## Minimum direct gap across crystals that contain lead: a search for a target value

The target is a minimum direct gap of 1.12 eV, with a tolerance of 0.08 eV. We compute candidates from 12 crystals that contain lead one after the other, using TPSS in VASP.

For each candidate we already know the mean atomic mass, given below:

```
candidate          structure  mean atomic mass (u)
CdPbSe2                 R-3m                   119
BaPbPBr                 Pmm2                   114
CaPbTe2               P4/mmm                   126
ZrAl2PbO6                R32                    45
Ca2TiPbO6             P4/mmm                    43
ScTaPb2O6              Fm-3m                    74
Hf2TiPb3O9                Pm                    78
Ag2GePbTe4              Ama2                   126
Pb3SeS2               I4/mmm                   127
ZrTiPb2O6              Fm-3m                    65
HfPbO3      cubic perovskite                    87
PbZrO3      cubic perovskite                    69
```

Among crystals that contain lead, a higher mean atomic mass has mostly gone together with a smaller minimum direct gap in earlier results, and the search makes use of this.

We begin with HfPbO3 and find 2.47 eV.

To lower the result, we pick Pb3SeS2, whose mean atomic mass is higher at 127 u. The calculation gives 0.40 eV.

The last two results define a line that meets the target at a mean atomic mass of roughly 113 u. We choose BaPbPBr, with 114 u, and get 1.18 eV.

This crystal is the one the search looks for, and the search ends after three runs.